## Finding the biaxial strain in its plane that gives TiSeS (single layer) a prescribed mean nearest-neighbour distance

For TiSeS (single layer), the mean nearest-neighbour distance depends on the biaxial strain in its plane. The aim is to find the setting that gives 2.427 Å within a tolerance of 0.001 Å, and LDA calculations in VASP 6.6.1 are used for this. It is assumed that runs are possible at 0, +1, +2 and +3 % and at no other settings.

A first run is made at 0 %, and a value of 2.422 Å is obtained. It is known that stretching a crystal usually moves its atoms apart. With the current value too low, the setting is therefore moved to +2 %, and 2.434 Å is obtained. The linear estimate from the last two runs is about +0.8 %. Since +1 % is the nearest available setting, it is chosen, and it gives 2.428 Å. This value is accepted, as it lies within the tolerance of the target.